Target volume per atom search across crystals of space group Cm

This search covers 13 crystals of space group Cm. The aim is a volume per atom of 22.0 Å³, within 0.7 Å³, calculated with PBE in VASP, one crystal after another.

Known beforehand for all candidates, the mean atomic mass is:

```
candidate,mean atomic mass (u)
Ge6SnTe6Se,100
MnFeSO,40
Sc2ZrSiO7,29
ZnFePBr,58
Al2Ga3InSb6,92
Al3Ga3BiSb3As2,85
AlB6Sb7,67
YGa2InO6,44
Al5Ga3As8,59
HfTiC2,63
MgCd5Te5Se,109
Ga4In2AsN5,54
LaLuY2O6,59
```

For crystals of space group Cm, earlier results link a higher mean atomic mass to a larger volume per atom in most cases. That guides which candidate comes next.

LaLuY2O6 goes first, with a volume per atom of 14.5 Å³. Too low. We pick Al3Ga3BiSb3As2 with a higher mean atomic mass of 85 u and obtain 28.2 Å³. A straight line through the last two results puts the target at a mean atomic mass of about 73 u. Of the candidates left, AlB6Sb7 comes nearest (67 u) and gives 19.9 Å³. The search stops here after three runs. The results so far and the search rule put the wanted mean atomic mass between 67 u and 85 u, but none of the untried candidates falls in that range. The closest result is 19.9 Å³ for AlB6Sb7.